# On the strain along [1-100] under uniaxial stress required for a given band gap of Al2Se3 (P-3m1)

This section seeks the strain along [1-100] under uniaxial stress that brings the band gap of Al2Se3 (P-3m1) to 0.28 eV within 0.01 eV, using a series of PBE+D3(BJ) calculations in VASP 6.6.1. The set of settings at which calculations were possible is limited to 0, +0.8, +1.6 and +2.4 %.

A first run is made at 0 %, giving 0.33 eV.

A value that is too high at an extreme setting leaves only one direction open. Accordingly, +1.6 % was examined next, and it gave 0.22 eV.

On a linear estimate from the last two points, the target should be reached at roughly +0.73 %. At +0.8 %, the nearest setting available, the calculation gives 0.28 eV.

The result is therefore within the tolerance, and the search concludes.